At which biaxial strain in the (100) plane does the volume per atom of Al2Ru (Fddd) reach 13.418 Å³, within 0.020 Å³? Calculations with HSE06 in the unnamed plane-wave code answer this. The choice of setting is restricted to -1, -0.5, 0, +0.5 and +1 %.

At 0 %, the first result is 13.625 Å³. The current value is too high. It is known that stretching a crystal usually gives it more volume, so the search moves to −1 % and obtains 13.421 Å³. At −1 %, 13.421 Å³ meets the target of 13.418 Å³, after two runs.